### The ionisation energy of films with (001) faces and a search for a target value

Using HSE06 in the unnamed code, I calculate the ionisation energy of one candidate at a time until one of 12 films with (001) faces reaches 7.059 eV, within 0.200 eV. The geometries were fixed in advance by a relaxation with PBE, and these calculations used them as they were. Earlier calculations give the band gap of each candidate, listed in the table below.

```
candidate        crystal structure                     film  band gap (eV)
Rb3B3H8Cl4(001)                  –  10 Å, Cl at the surface          2.415
CO2(001)                  P4_12_12                    4.2 Å          7.318
Mg3Zn2O5(001)                 Immm                   15.1 Å          2.743
RbBH4(001)                       –   10 Å, H at the surface          6.725
Rb3B3H8F4(001)                   –   10 Å, F at the surface          6.672
RbBiO2(001)                   C2/c                   12.6 Å          3.103
Si(001)                       Ia-3         13.3 Å, H-capped          0.534
Mg2ZnO3(001)                  Immm                   13.6 Å          2.872
RbF(001)                 rock salt                   17.2 Å          6.514
In2WO6(001)               P4_2/mnm                   14.5 Å          2.655
Zr3HfO8(001)                  Immm                    6.9 Å          5.298
SrCaSi(001)                   Pnma                    9.1 Å          0.590
```

Among films with (001) faces, a larger band gap mostly goes with a higher ionisation energy, as earlier results show. This tells me which candidate to try.

For Si(001), the first crystal I calculate, the result is 4.553 eV.

Too low, so the next candidate should have a larger band gap. I pick RbBiO2(001), with 3.103 eV, which gives 4.993 eV.

Since the value is too low, I choose a crystal with a larger band gap, namely RbF(001) at 6.514 eV. Its result is 7.068 eV.

This crystal meets the requirement, so no further candidates need to be checked.